# Searching crystals of four elements for a wanted bulk modulus

Let's search 12 crystals of four elements for one whose bulk modulus comes to 39 GPa, within 9 GPa, calculating one candidate at a time with SevenNet-l3i5 in SevenNet 0.13.0.

Earlier calculations have the mean nearest-neighbour distance for all the candidates, listed below.

```
candidate    structure  mean nearest-neighbour distance (Å)
GePb5Se2S4        C2/m                                 2.93
Ge2SnTeSe2       P-3m1                                 2.92
TaNbVC3           I4mm                                 2.14
HfTi2CN2          I4mm                                 2.13
Li2GaInO4       C222_1                                 1.92
LaInCu2O4         C2/m                                 1.95
ZrHf2TaN4        I-4m2                                 2.24
Cd4Hg2TeSe5       P3m1                                 2.71
Sn3PbSeS3         Immm                                 2.95
Sr3Hf2NbO9      P4/mmm                                 2.23
Zn2CdNiO4           Cm                                 2.03
Zn2Hg2Se3S          Pm                                 2.49
```

We can lean on earlier results here. For crystals of four elements, a larger mean nearest-neighbour distance mostly comes with a lower bulk modulus. The first candidate is Zn2Hg2Se3S, and it gives 50 GPa. The value is too high. A crystal with a larger mean nearest-neighbour distance is taken next, Cd4Hg2TeSe5 (2.71 Å), and gives 41 GPa. This is the crystal that meets 39 GPa, and we stop.